## Which of the crystals that contain bismuth has the maximum zone-centre phonon frequency without LO shift we need

Among 12 crystals that contain bismuth, the aim was to find one whose maximum zone-centre phonon frequency without LO shift is 733 cm⁻¹, give or take 30 cm⁻¹. Each candidate was calculated in turn with MACE-MPA-0, using MACE.

Earlier calculations already give us the volume per atom for every candidate, listed here:

```
candidate            volume per atom (Å³)
CsLi6BiO6 (R-3m)                   11.791
LaBiTeO2 (I4mm)                    21.602
Mg3BiAs2P (P-6m2)                  29.839
BiPO5 (Cc)                         14.593
AlInBiAs (P3m1)                    30.830
TaBiS4 (Cmmm)                      24.728
In3Pd8Bi (P-6m2)                   17.752
ScPb2BiO6 (Fm-3m)                  14.660
Zr5Bi3Sb (P6_3/mcm)                23.363
Pb2BiAsO6 (P4/mmm)                 15.065
InCu2Au2Bi (I4mm)                  19.709
LiZrTiBiO6 (Cm)                    15.443
```

Earlier results for crystals that contain bismuth show that those with a larger volume per atom mostly have a lower maximum zone-centre phonon frequency without LO shift, and I used that to guide the choice.

First up was BiPO5, at 1144 cm⁻¹. Since the result is above the target, I picked TaBiS4, whose volume per atom is larger, at 24.728 Å³. It came out at 363 cm⁻¹. Drawing a straight line through the two latest results gives about 19.927 Å³ for the volume per atom. InCu2Au2Bi, at 19.709 Å³, is the nearest of the remaining crystals, and its result was 166 cm⁻¹. The value for InCu2Au2Bi moved away from the target rather than towards it, a sign that the volume per atom alone doesn't decide things. With the result too low, I turned to ScPb2BiO6, which has a smaller volume per atom (14.660 Å³), and obtained 744 cm⁻¹. This crystal fits the target, so no further candidates needed checking.